This exercise looks for a formation energy of -0.46 eV/atom, within 0.06 eV/atom, among 8 crystals of space group R3m. Candidates are run one after the other with MACE-MPA-0+D3(BJ) in MACE 0.3.16.

Each candidate's mean atomic mass is already available. The table lists it.

```
candidate   mean atomic mass (u)
Al4GaSb4P                  69.57
MgZn4Te5                   92.38
MgZn2CdO4                  41.43
InSbSe3                    94.70
MgScGaO4                   29.00
AlAgPt3O8                  65.24
ZnBe3Se3S                  45.17
Ga2In2Te3S                 97.99
```

Among crystals of space group R3m, a higher mean atomic mass has mostly gone with a higher formation energy in earlier results. The search uses this to choose candidates. The first candidate is Ga2In2Te3S. Its formation energy comes out as -0.34 eV/atom. The result exceeds the target. We pick a crystal with a lower mean atomic mass, InSbSe3 at 94.70 u, and obtain -0.43 eV/atom. This crystal meets the target of -0.46 eV/atom, and the search stops here.